Search for a specified formation energy in crystals that contain barium

This section identifies which of 10 crystals that contain barium reaches a formation energy of -1.2187 eV/atom to within 0.0900 eV/atom. Each candidate is calculated in turn with PBEsol in GPAW 26.7.0.

For each candidate, the volume per atom from earlier calculations is given below.

```
candidate   structure  volume per atom (Å³)
BaMgZrHfO6        I-4                  13.1
BaMoS3       P6_3/mmc                  22.0
BaSrTiSnO6        I-4                  12.9
BaNbMnSb2       I-4m2                  25.5
Ba4Sb3          I-43d                  39.6
BaSrAl2As2         Pm                  27.0
Ba3Ti2SnO9       Cmm2                  13.2
BaCa2Bi2        P-3m1                  39.5
BaSeS3         P2_1/m                  25.9
BaTiSe3          Amm2                  25.2
```

Earlier results for crystals that contain barium link a larger volume per atom to a higher formation energy in most cases, and the candidates are chosen accordingly.

As the first candidate, BaNbMnSb2 has a formation energy of -0.3468 eV/atom.

The value is too high. We therefore turn to Ba3Ti2SnO9, whose volume per atom is smaller at 13.2 Å³, and obtain -2.8931 eV/atom.

A straight line through the two most recent results meets the target at a volume per atom near 21.3 Å³. The nearest remaining candidate, BaMoS3 with 22.0 Å³, gives -1.2549 eV/atom.

This crystal meets the target, and no further candidates are examined.